Adjustment of biaxial strain in the (10-10) plane to obtain a given volume per atom in Si3Ge (P3m1)

This section determines the biaxial strain in the (10-10) plane at which the volume per atom of Si3Ge (P3m1) reaches 20.934 Å³, within 0.060 Å³. The question is answered by calculations with LDA in VASP. Results can be obtained at -2, -1, 0, +1 and +2 %, and at no other settings.

The search begins at 0 %, where the result is 20.299 Å³. It is known that stretching a crystal usually gives it more volume. As the value at this stage is too low, the search proceeds to +2 %, which gives 20.920 Å³. The result is therefore close enough to the target of 20.934 Å³, and the search ends after two runs.